Screening of films with (10-10) faces for a chosen surface energy

Which of 9 films with (10-10) faces comes to a surface energy of 0.80 J/m², within 0.09 J/m²? Calculations with PET-OMat-S in UPET, made one candidate at a time, answer this. Earlier calculations give the mean nearest-neighbour distance for every candidate, as shown below.

```
candidate,crystal structure,film,mean nearest-neighbour distance (Å)
TiSe(10-10),NiAs type,5.8 Å,2.571
YSc2N3(10-10),P-3m1,11.3 Å,2.151
ZrTaC2(10-10),R-3m,5.6 Å,2.083
MgTe(10-10),wurtzite,11.9 Å,2.764
Al5GaN6(10-10),P31m,9.4 Å,1.858
CoPt(10-10),R-3m,4.6 Å,2.453
Mo2N(10-10),P6_3/mmc,9.9 Å,2.136
PdPtSi(10-10),P-62m,22.4 Å,2.437
Fe3Co3NiPd2(10-10),P31m,11.5 Å,2.459
```

Among films with (10-10) faces, a larger mean nearest-neighbour distance has mostly gone with a lower surface energy in earlier results. This guided the choice of candidates.

I began with YSc2N3(10-10), which gave 2.65 J/m².

As the result was above the target, the next candidate needed a larger mean nearest-neighbour distance. TiSe(10-10), with 2.571 Å, gave 0.44 J/m².

I estimated the required mean nearest-neighbour distance at about 2.503 Å with a straight line through the last two points. Fe3Co3NiPd2(10-10), at 2.459 Å, was the closest match left and gave 1.90 J/m².

The search produced no crystal with the desired property. The closest value, 0.44 J/m², was obtained for TiSe(10-10). According to the computed results and the selection rule, a suitable crystal should have a mean nearest-neighbour distance between 2.459 Å and 2.571 Å, but none of the candidates still untried has a mean nearest-neighbour distance in that range.